**Search for a target formation energy among crystals that contain tin**

Calculations with AM05 in VASP were used to find which of 10 crystals that contain tin has a formation energy of -0.299 eV/atom, within 0.040 eV/atom. We calculated one candidate at a time.

Earlier calculations provide the mean nearest-neighbour distance for every candidate. These values are given in the following table.

```json
[
  {"candidate": "Sn4Se3S (Pm-3m)", "mean nearest-neighbour distance (Å)": 2.9550},
  {"candidate": "GeSnPbC (P3m1)", "mean nearest-neighbour distance (Å)": 2.3673},
  {"candidate": "FeNi2Sn3 (Cmmm)", "mean nearest-neighbour distance (Å)": 2.5566},
  {"candidate": "Ru3OsGeSn3 (P1)", "mean nearest-neighbour distance (Å)": 2.5580},
  {"candidate": "SnC (zinc blende)", "mean nearest-neighbour distance (Å)": 2.1789},
  {"candidate": "SnAs (rock salt)", "mean nearest-neighbour distance (Å)": 2.8569},
  {"candidate": "Ge3SnS4 (C2/m)", "mean nearest-neighbour distance (Å)": 2.6267},
  {"candidate": "RuOs3GeSn3 (P1)", "mean nearest-neighbour distance (Å)": 2.5597},
  {"candidate": "Nb6GaSn (Pm-3)", "mean nearest-neighbour distance (Å)": 2.6353},
  {"candidate": "Cu3Pd3Sn2 (P-6m2)", "mean nearest-neighbour distance (Å)": 2.6846}
]
```

Among crystals that contain tin, a larger mean nearest-neighbour distance mostly goes with a lower formation energy, according to earlier results. We use this to guide the search.

Ge3SnS4 was calculated first and gave a formation energy of -0.238 eV/atom.

Since the value was above the target, we chose a crystal with a larger mean nearest-neighbour distance. The choice was Nb6GaSn, at 2.6353 Å, which gave -0.204 eV/atom.

With Nb6GaSn, the result moved away from the target. This shows that the mean nearest-neighbour distance is not the whole story. With the result above the target, we turned to Cu3Pd3Sn2, whose mean nearest-neighbour distance of 2.6846 Å is larger. It yielded -0.300 eV/atom.

It is therefore the crystal that was looked for. The search required three runs.